To find the biaxial strain in the (001) plane for which the volume per atom of SrCaTi2O6 (Pmm2) is 12.423 Å³ (within 0.030 Å³), I ran a series of PBE calculations in the unnamed code. Only -1.5, -1, -0.5 and 0 % can be used as settings.

A first run at -0.5 % results in 12.287 Å³. This is below the target, and a single run does not show which way to go, so I made a second run at -1.5 %. It gives 12.477 Å³. A linear estimate from the last two points gives about -1.22 %, so I chose the nearest available setting, -1 %. This yields 12.352 Å³. The neighbouring settings -1.5 % and -1 % give results on either side of the target of 12.423 Å³, and no setting between them is available. Neither result lies within the tolerance. The closest is -1.5 %, with 12.477 Å³, and a straight line through both results meets the target near -1.28 %.